Selecting from crystals of 5 elements by refractive index

The search covers 16 crystals of 5 elements, with a refractive index of 2.19, within 0.03, as the aim. One candidate at a time is calculated with PBEsol in VASP.

The following table gives, for each candidate, the minimum direct gap obtained in earlier calculations.

| candidate | minimum direct gap (eV) |
|---|---|
| KSrSiO3F (P-6m2) | 2.924 |
| HfSiGeSnO8 (I-4m2) | 2.901 |
| KCaCO3F (P-6m2) | 4.389 |
| BaLi2MgP2O8 (P-3m1) | 4.974 |
| Li4Ti2SiGeO10 (P-4m2) | 3.752 |
| BaSrHfTiO6 (F-43m) | 2.435 |
| Ba3SrTaNbO9 (P3m1) | 3.185 |
| KPH2SeO3 (Cm) | 3.927 |
| ZrHfSiGeO8 (I-4) | 4.460 |
| Na2InH4ClO4 (P4/nmm) | 3.374 |
| Na2BH4ClO4 (P4/nmm) | 4.638 |
| ZrHfGeSnO8 (Pm) | 2.042 |
| HfTiSiSnO8 (I-4m2) | 2.810 |
| BaCaZrHfO6 (F-43m) | 3.385 |
| RbBe2BO3F2 (R32) | 6.083 |
| ZrTiSnPbO6 (Imm2) | 2.129 |

Among crystals of 5 elements, a larger minimum direct gap has mostly come with a lower refractive index in earlier results, which guides the selection.

First, BaLi2MgP2O8 is calculated, giving 1.70. This result is too low, so a crystal with a smaller minimum direct gap is taken next: BaCaZrHfO6, with a minimum direct gap of 3.385 eV. It gives 2.17. This crystal matches the target, and the search ends here.